Adjustment of thickness of a film with (100) faces to meet an electron affinity specification for Zn5Se2S3 (C2)

Target: an electron affinity of 4.22 eV for Zn5Se2S3 (C2), within 0.02 eV. The setting varied is thickness of a film with (100) faces, and the electron affinity is calculated with PBEsol using VASP. Runs are available only at 4.3, 8.6, 13 and 17.3 Å.

First, at 4.3 Å: 4.02 eV.

The first run used the setting at one end of the range, and its value came out too low. Only settings on one side remain, so 8.6 Å is next. It gives 4.21 eV.

The result meets the target (4.22 eV) within tolerance. Search complete.